Finding the biaxial strain in the (0001) plane at which AlGaO3 (R3) reaches a target minimum direct gap

Goal: find the biaxial strain in the (0001) plane that gives AlGaO3 (R3) a minimum direct gap of 3.126 eV, to within 0.030 eV. Method: PBE in CP2K. Only 0, +0.75, +1.5 and +2.25 % can be used as settings.

The first run is at 0 %. It gives 3.692 eV. The first run used the setting at one end of the range, and its value came out too high. Only settings on one side remain, so +1.5 % is next. It gives 3.314 eV. Draw a straight line through the last two points. It hits the target near +2.25 %. The next run is at +2.25 % and gives 3.123 eV. The tolerance is met, and no further run is needed.